**Screening carbon interstitials for a chosen defect formation energy**

Here 13 carbon interstitials are screened for a defect formation energy of 2.429 eV, with a tolerance of 0.200 eV, by calculating one candidate after the other with PET-OMAD-S in UPET.

The table below lists the maximum shift of a host atom for each candidate, taken from earlier calculations.

| candidate | crystal structure | defect | max. shift of a host atom (Å) |
|---|---|---|---|
| Tl2Au | I4/mcm | C interstitial, cell of 25 atoms | 0.5 |
| YSc3B8 | P6/mmm | C interstitial, cell of 25 atoms | 0.5 |
| LuRu3C | Cmmm | C interstitial, +2.4% biaxial strain in the (110) plane, cell of 31 atoms | 0.2 |
| Nb3Ir | Pm-3n | C interstitial, cell of 33 atoms | 0.4 |
| Hf2InN | P6_3/mmc | C interstitial, cell of 33 atoms | 2.3 |
| YC6 | P6_3/mmc | C interstitial, cell of 43 atoms | 0.7 |
| Ta2C | CdI2 type | C interstitial, −1.5% biaxial strain in the (0001) plane, cell of 28 atoms | 0.1 |
| ZrHf3N4 | Pmmm | C interstitial, cell of 33 atoms | 1.4 |
| ScTaH2 | Pmmm | C interstitial, cell of 33 atoms | 0.2 |
| NbMo2CN2 | P-6m2 | C interstitial, cell of 25 atoms | 0.7 |
| BaPtSi3 | I4mm | C interstitial, cell of 26 atoms | 0.4 |
| ZrHfTiN3 | P3m1 | C interstitial, cell of 25 atoms | 1.3 |
| MoB2 | P6/mmm | C interstitial, cell of 25 atoms | 0.5 |

Among carbon interstitials, earlier results indicate that a larger maximum shift of a host atom usually goes with a higher defect formation energy. That trend is used to guide the search. For the first candidate, the C interstitial in Ta2C, the calculated defect formation energy is −0.513 eV. The result is too low, so a crystal whose maximum shift of a host atom is larger comes next. That is the C interstitial in ZrHfTiN3 (1.3 Å), which gives 4.319 eV. That is too high, so the next candidate should have a maximum shift of a host atom that is smaller: the C interstitial in NbMo2CN2, with 0.7 Å. It gives 5.171 eV. For the C interstitial in NbMo2CN2 the value went the wrong way despite the rule of thumb, which shows that the maximum shift of a host atom alone does not decide the outcome. Even so, the search goes on. Being too high, this calls for a candidate with a maximum shift of a host atom that is smaller. The C interstitial in LuRu3C, at 0.2 Å, gives 0.524 eV. That is too low, so the next candidate should have a maximum shift of a host atom that is larger: the C interstitial in YSc3B8, with 0.5 Å. It gives 2.588 eV. This is the crystal we were looking for, so the search stops here.